Among 11 crystals that contain chromium, one with a volume per atom of 18.39 Å³, within 0.30 Å³, is sought. Calculations with PBE+U in VASP are run one candidate at a time. The following table lists the candidates with their mean atomic mass, known beforehand.

```
candidate            mean atomic mass (u)
Ba3Cr3B2O12 (P-62m)                    39
Cr3As2O8 (P2_1/c)                      33
NaMnCrO4 (Pnma)                        28
CaCrB3O7 (Cmme)                        20
Cr2Co3BiO8 (R-3m)                      44
LiCr3Al8O17 (Cm)                       22
Sr4CrMo2O12 (P1)                       41
BaSr2Cr6O12 (P-6)                      39
Cs2CrCuF6 (I4/mmm)                     50
HfCr2O5 (C2/c)                         45
Sr2CrCuF10 (P-1)                       34
```

For crystals that contain chromium, earlier results link the mean atomic mass and the volume per atom. A higher mean atomic mass mostly means a larger volume per atom. The choice of candidates follows this rule.

First, Sr4CrMo2O12 is calculated. The result is 13.72 Å³. The result is below the target. The next choice is Cs2CrCuF6, with a higher mean atomic mass of 50 u. It gives 18.24 Å³. This crystal meets the target. The search took two runs.